**Screening crystals that contain niobium for a given Debye temperature**

Which of 16 crystals that contain niobium has a Debye temperature of 534.23 K, within 20.00 K? The Debye temperature is calculated with r2SCAN in the unnamed code, one candidate at a time.

The known mean atomic masses of the candidates are listed below.

```
candidate  structure  mean atomic mass (u)
NbGe2         P6_222                    79
Rb2TaNbO6     P4/mmm                    54
TaNbN2          Imm2                    75
TiNbMo2         P2/m                    83
NbIrRu2       P4/mmm                   122
NbAlC2         P-6m2                    36
NbSi2         P6_222                    50
HfNbSi          P3m1                   100
Li2NbSbO6        R-3                    32
TaNb2         I4/mmm                   122
Ti3NbN4        Pm-3m                    37
Nb6CoRh         Pm-3                    90
TiNbCo6        P-6m2                    62
Nb3Sb          Pm-3n                   100
TaNbMoP3        P3m1                    77
TiNb2CN2       P-6m2                    46
```

Earlier results for crystals that contain niobium show that those with a higher mean atomic mass mostly have a lower Debye temperature, and this guides the choice.

The search starts with NbIrRu2, which gives 460.59 K. That is too low, so a crystal with a lower mean atomic mass comes next: HfNbSi, with 100 u. It gives 295.56 K. The result for HfNbSi moved away from the target, against the rule of thumb, so mean atomic mass is not all that counts. The search goes on. Since the value is too low, TiNbCo6 follows, with its lower mean atomic mass of 62 u. The result is 548.34 K. This crystal meets the target within the tolerance, which ends the search.